The question is which of 12 crystals of space group P2_1/c has a volume per atom of 12.609 Å³, within 0.500 Å³. The volume per atom is calculated for one candidate at a time with PBEsol in VASP.

Known in advance, the mean atomic mass of the candidates is shown below.

```
candidate  mean atomic mass (u)
AgIrTe4                  135.08
IrMoO4                    58.69
Na3LuF6                   35.79
Sn2O3                     57.08
TiO2                      26.62
Ni2P2O7                   26.48
BaLa2ZrO6                 60.24
GeO2                      34.88
Ge2O3                     38.65
Pb2O3                     92.48
RuSbTe                   116.81
PtSeS                    102.04
```

In earlier results for crystals of space group P2_1/c, the volume per atom is mostly larger where the mean atomic mass is higher. This is used to choose the next candidate.

A first calculation, for TiO2, yields a volume per atom of 9.560 Å³. Since the result is below the target, the next candidate has a higher mean atomic mass. The choice is IrMoO4 (58.69 u), which gives 10.933 Å³. A straight line through the last two results puts the target at a mean atomic mass of about 97.84 u. Of those left, PtSeS comes nearest (102.04 u), and it gives 21.566 Å³. From a linear estimate through the last two results, the target lies near a mean atomic mass of 65.52 u. The closest remaining candidate is BaLa2ZrO6, at 60.24 u, which gives 16.779 Å³. No remaining candidate has a mean atomic mass between 58.69 u and 60.24 u, which is where the results so far and the guiding rule put the wanted crystal. The search therefore ends without finding it. The nearest value was 10.933 Å³, obtained for IrMoO4.